We ask which of 13 nitrogen vacancies has a defect formation energy of 1.53 eV, within 0.07 eV. The defect formation energy is calculated with PET-MAD-S 1.6 in UPET, one candidate at a time. As a starting point, the following table gives the outward shift of the neighbours of each candidate, taken from earlier calculations.

```
candidate   crystal structure                                                     defect  mean outward shift of neighbours (Å)
Hf5N5O2                  C2/m                  N vacancy (site 2 of 3), cell of 35 atoms                                  0.03
Ti5CN4                   R-3m                  N vacancy (site 2 of 2), cell of 39 atoms                                  0.05
ZrHf2Ti2N5               C2/m  N vacancy (next to 2 Hf, 2 Ti and 2 Zr), cell of 29 atoms                                  0.01
ZrWN2                   P-6m2         N vacancy (next to 3 W and 2 Zr), cell of 31 atoms                                 -0.04
ZrTa2Nb3N6                 Cm        N vacancy (next to 5 Nb and 1 Zr), cell of 35 atoms                                 -0.02
ZrHfN2                 P4/mmm        N vacancy (next to 2 Hf and 4 Zr), cell of 31 atoms                                  0.01
Ti7NbN8                  C2/m                  N vacancy (site 3 of 4), cell of 31 atoms                                  0.03
SiGe5N8                  R-3m                 N vacancy (next to 4 Ge), cell of 27 atoms                                 -0.03
Zr3HfTiN5                 R3m                  N vacancy (site 1 of 5), cell of 39 atoms                                  0.01
Nb2W2CN3                   Pm                  N vacancy (site 3 of 3), cell of 23 atoms                                  0.00
TaNbN2                  P-6m2                                N vacancy, cell of 35 atoms                                 -0.04
ZrHf5N6                  P2/m                  N vacancy (site 4 of 4), cell of 23 atoms                                  0.01
WMoN2                P6_3/mmc                                N vacancy, cell of 31 atoms                                 -0.06
```

Earlier results give a useful pointer here: among nitrogen vacancies, those with a larger outward shift of the neighbours tend, in most cases, to have a higher defect formation energy as well.

For the N vacancy in SiGe5N8, the first candidate, the calculated defect formation energy is 2.59 eV. Being above the target, this result leads us to the N vacancy in WMoN2, which has a smaller outward shift of the neighbours of -0.06 Å. The calculation returns 1.52 eV. That crystal meets the target within the tolerance, so the search concludes here, having taken two runs.